For GaAlN2 (P4/mmm), the biaxial strain in the (001) plane is sought at which the minimum direct gap equals 2.177 eV, with a tolerance of 0.030 eV. The values are obtained from calculations with revPBE in FLEUR. Structural relaxation preceded these calculations and was performed with PBEsol. Only the settings -1.6, -0.8, 0, +0.8 and +1.6 % are accessible to calculation.

At 0 %, the first run produces a value of 2.349 eV.

This value is too high, and a single run does not indicate in which direction to proceed. A second run is therefore made at −0.8 %, giving 2.436 eV.

The last two runs, joined by a straight line, indicate the target at roughly +1.58 %. The closest setting that can be used is +1.6 %, where the result is 1.976 eV.

A linear estimate based on the last two results places the target near +0.55 %. The run is therefore made at +0.8 %, the closest available setting, and yields 2.159 eV.

With this result the target of 2.177 eV is met within the tolerance, and the search is complete.